### Selection by band gap among crystals that contain aluminium

The search concerns which of 10 crystals that contain aluminium has a band gap of 4.3 eV to within 0.2 eV. Candidates are evaluated one by one using optB86b-vdW in VASP. Structural relaxation was performed separately, using r2SCAN, before the properties were computed. Known values of the mean atomic mass are given for all candidates in the following table.

| candidate | mean atomic mass (u) |
|---|---|
| AlN (wurtzite) | 20.49 |
| Y3AlN4 (Pm) | 43.72 |
| YScAl2O6 (Imm2) | 28.38 |
| ZrHfTiAlN (Amm2) | 71.71 |
| Ga3AlAs4 (R3m) | 66.98 |
| AlIn3N4 (Pm) | 53.43 |
| Al2In3As5 (R3m) | 77.30 |
| Al3InPN3 (Pm) | 33.60 |
| TaNb2Al7Ni2 (Cm) | 56.09 |
| Al4C3 (R-3m) | 20.57 |

For crystals that contain aluminium, it is known from earlier results that the band gap is mostly smaller where the mean atomic mass is higher. This relation is applied when candidates are chosen. The search begins with Y3AlN4, for which a band gap of 1.8 eV is calculated. A lower mean atomic mass is sought next because the value is too low, and AlN, with a mean atomic mass of 20.49 u, gives 4.3 eV. The target of 4.3 eV is thus met by this crystal, and no further candidates were examined.